**Search among crystals that contain copper for a set band gap**

Search among 8 crystals that contain copper for a band gap of 0.88 eV, tolerance 0.07 eV. Method: G0W0@LDA in ABINIT, one candidate per run. Geometry relaxation was done with a different method, PBE, before these calculations. The search starts from the known mean atomic mass of each crystal, listed here.

| candidate | structure | mean atomic mass (u) |
|---|---|---|
| Cu2O | Pn-3m | 47.70 |
| ScCuS2 | P3m1 | 43.16 |
| CaCuF3 | P2/m | 32.12 |
| LiCuCl2 | P3m1 | 35.35 |
| CuAgO | Cmme | 62.47 |
| CuBr | wurtzite | 71.72 |
| CuCl | wurtzite | 49.50 |
| CuI | wurtzite | 95.22 |

For crystals that contain copper, earlier results show a trend: those with a higher mean atomic mass mostly have a smaller band gap. The search uses this.

We start with CuCl. Result: 1.56 eV. Too high. Next is a crystal with a higher mean atomic mass: CuAgO, at 62.47 u. It gives 0.87 eV. This is the crystal that was looked for. The search ends after two runs.